At which pressure does the lattice parameter a of GeBiSbTe4 (I-4m2) reach 6.10 Å, within 0.01 Å? To answer this, we ran PBE calculations in the unnamed plane-wave code. Runs exist for 0, 0.5, 1 and 2 GPa and for no other settings.

The search begins at 0 GPa, with a result of 6.18 Å. The value so far is too high. Since pressure usually shortens the lattice parameters, the next setting to try is 0.5 GPa, which gives 6.16 Å. A linear estimate from the last two runs points to about 2.00 GPa. We use 2 GPa, the closest setting available, and get 6.10 Å. This is close enough to the target of 6.10 Å, and the search ends after three runs.